Searching crystals that contain oxygen for a wanted effective electron mass

The target is an effective electron mass of 0.675 mₑ, within 0.020 mₑ, among 10 crystals that contain oxygen. Each candidate's effective electron mass is calculated in turn with AM05 in SIESTA. The geometries come from a prior relaxation with PBEsol. Below is the band gap of each candidate, taken from earlier calculations.

```
candidate            band gap (eV)
HfSi2SnO8 (Pm)                2.14
Mg2ZrTiO6 (Fm-3m)             1.23
TaInO4 (P2/c)                 3.53
Mg2HfSiO6 (Cc)                4.62
SrCaSn2O6 (Fm-3m)             1.19
SrHfO3 (Imma)                 3.96
Zn7CdO8 (Amm2)                0.63
Si2CO6 (C222)                 6.08
YAlO3 (R32)                   4.45
Sr3Zr2SnO9 (P4/mmm)           2.80
```

Earlier results for crystals that contain oxygen point to a rule that holds for most of them: a larger band gap goes with a larger effective electron mass. The candidates were picked on that basis.

The search begins with Zn7CdO8, whose effective electron mass is 0.123 mₑ. Too low. I moved to a larger band gap with YAlO3 (4.45 eV), which gives 0.398 mₑ. Since the value is too low, the next choice is Si2CO6, whose band gap is larger at 6.08 eV. The result is 0.668 mₑ. This crystal is the one being sought, so the search ends after three runs.